The question was at which strain along [001] under uniaxial stress the volume per atom of La2CuO4 (I4/mmm) reaches 13.274 Å³, to within 0.008 Å³. I've tried to answer it with PBEsol calculations in VASP. I should mention that I'm limited to -1, 0, +1 and +2 %, and runs at any other setting aren't possible.

To begin with I did a run at 0 % and got 13.166 Å³. So far the value had come out too low. As stretching a crystal usually gives it more volume, the sensible next step was +2 %, and that run gave 13.277 Å³. That falls within the tolerance, so no further runs were needed.